**Choice of strain along [0001] under uniaxial stress for a target minimum optical phonon frequency in GaCuPCl (R3m)**

For GaCuPCl (R3m), the minimum optical phonon frequency is to be brought to 15 cm⁻¹, within 1 cm⁻¹, by choice of strain along [0001] under uniaxial stress. Each run is a calculation with PBE in VASP. Admissible settings: 0, +1.5, +3 and +4.5 %. No intermediate values can be computed.

At 0 %, the first run yields 37 cm⁻¹.

The first run used a setting at one end of the range, and its value was too high. Only settings on one side remain, so the next run uses +3 %. It gives 23 cm⁻¹.

Fitting a straight line to the last two runs gives roughly +4.7 %. The closest setting is +4.5 %, where the value is 14 cm⁻¹.

The tolerance is met, so no further run is needed.